# Finding the biaxial strain in the (001) plane at which Na12CuAgAu2O8 (Amm2) reaches a set volume per atom

Goal: the biaxial strain in the (001) plane at which the volume per atom of Na12CuAgAu2O8 (Amm2) reaches 17.642 Å³, within 0.050 Å³. Calculations use PET-OMat-S in UPET 0.3.1. The available settings are -3, -2, -1 and 0 %. No others can be run.

Starting point: 0 %. Result: 18.318 Å³.
Stretching a crystal usually gives it more volume. The value so far is too high. So -1 % is tried next. It gives 18.028 Å³.
A straight line through the last two runs reaches the target at about -2.3 %. The nearest available setting is -2 %. It gives 17.748 Å³.
Right direction, too short a step. Next: -3 %. Result: 17.474 Å³.
Result: no available setting fits. The target of 17.642 Å³ falls between -3 % and -2 %. Neither result is within the tolerance. Best result: -2 %, with 17.748 Å³. A straight line between the two would hit the target near -2.4 %.